Screening films with (11-20) faces for a specified surface energy

Task: search 9 films with (11-20) faces for a surface energy of 0.39 J/m² within 0.07 J/m², running SevenNet-0 in SevenNet for one candidate at a time. Start from mean nearest-neighbour distance, known for each candidate from earlier calculations.

\begin{tabular}{lrrr}
\hline
candidate & crystal structure & film & mean nearest-neighbour distance (Å) \\
\hline
YAlN2(11-20) & R3m & 6.8 Å & 1.952 \\
Al2Ga3Sb5(11-20) & R3m & 6.6 Å & 2.660 \\
Ta2C(11-20) & R-3m & 6.2 Å & 2.115 \\
Hf3N2(11-20) & R3m & 4.8 Å & 2.111 \\
ZnGeN2(11-20) & R3m & 4.8 Å & 1.847 \\
ZrHfNbN3(11-20) & P3m1 & 4.8 Å & 2.144 \\
MgHgTeSe(11-20) & R3m & 11.1 Å & 2.687 \\
Mg3P2(11-20) & P-3m1 & 12.4 Å & 2.562 \\
Ga2SbP(11-20) & P3m1 & 8.1 Å & 2.438 \\
\hline
\end{tabular}

For films with (11-20) faces, earlier results show that those with a larger mean nearest-neighbour distance mostly have a lower surface energy, so the choice follows mean nearest-neighbour distance.

1. We start with ZnGeN2(11-20): 1.12 J/m².
2. Too high, so the next pick has a larger mean nearest-neighbour distance: Ta2C(11-20), 2.115 Å, giving 3.02 J/m².
3. The value for Ta2C(11-20) is further off than before, against the rule of thumb. Mean nearest-neighbour distance is not all that matters, and the search continues. Since the value is too high, MgHgTeSe(11-20) follows, its mean nearest-neighbour distance being larger at 2.687 Å. It yields 0.21 J/m².
4. The last two results, on a straight line, meet the target at a mean nearest-neighbour distance of about 2.650 Å. Nearest among those left: Al2Ga3Sb5(11-20), 2.660 Å, giving 0.39 J/m².

The search ends here: this crystal is the one sought, after four runs.